The aim was to find, among 14 films with (100) faces that contain platinum, one whose surface energy is 2.765 J/m² to within 0.050 J/m². I used MEAM in LAMMPS and calculated one candidate at a time.

For each candidate, the mean nearest-neighbour distance is already known from earlier calculations. I collect these values in the following table.

| candidate | crystal structure | film | mean nearest-neighbour distance (Å) |
|---|---|---|---|
| Ni6Pt(100) | C2/m | 10.0 Å | 2.491 |
| VPt3(100) | I4/mmm | 3.8 Å | 2.587 |
| Ni3Pt2(100) | C2/m | 7.5 Å | 2.543 |
| PtMo(100) | Pmma | 4.5 Å | 2.738 |
| CuPt(100) | C2/m | 14.6 Å | 2.567 |
| Cu2Pt(100) | C2/m | 4.0 Å | 2.527 |
| VPt2(100) | Immm | 9.6 Å | 2.614 |
| Ni5Pt(100) | Cmmm | 3.6 Å | 2.459 |
| Cu5Pt(100) | C2/m | 5.2 Å | 2.535 |
| Al2Pt(100) | I4/mcm | 9.1 Å | 2.568 |
| Cu6Pt(100) | C2/m | 12.9 Å | 2.509 |
| Ni4Pt3(100) | C2/m | 10.7 Å | 2.536 |
| NiPt(100) | C2/m | 17.4 Å | 2.580 |
| TiPt(100) | Pmma | 6.9 Å | 2.777 |

For films with (100) faces that contain platinum, earlier results indicate that a larger mean nearest-neighbour distance mostly goes with a higher surface energy, and I chose the candidates with this in mind.

The first candidate is Ni3Pt2(100), and its surface energy comes out as 2.019 J/m².

That is too low, so I turned next to a crystal with a larger mean nearest-neighbour distance: VPt2(100), whose mean nearest-neighbour distance is 2.614 Å. It gives 2.752 J/m².

This crystal meets the target of 2.765 J/m², and I ended the search here.